14 crystals of space group P3m1 are candidates. Target effective electron mass: 1.01 mₑ, within 0.03 mₑ. Each is calculated in turn with SCAN in VASP. Each candidate already has a calculated minimum direct gap, listed below.

```
candidate  minimum direct gap (eV)
Ca2PI                        2.568
AlInAs2                      0.923
Ca2SbI                       2.244
HfSiC2                       1.617
LaYO3                        4.875
Ga2BSbAs2                    0.912
Mg2PBr                       2.509
InB2PN2                      0.631
GaB2PN2                      1.504
Ga2BP3                       1.218
Cd4Te3Se                     0.671
Mg2PI                        2.877
Mg2PCl                       2.351
In3BN4                       0.377
```

Earlier results for crystals of space group P3m1 show that those with a larger minimum direct gap mostly have a larger effective electron mass. This guides the choice.

First candidate: Mg2PI, effective electron mass 0.35 mₑ. The value lies below the target, and a candidate with a larger minimum direct gap is taken: LaYO3 (4.875 eV), which gives 1.00 mₑ. This crystal lies within tolerance of the target, and the search is complete.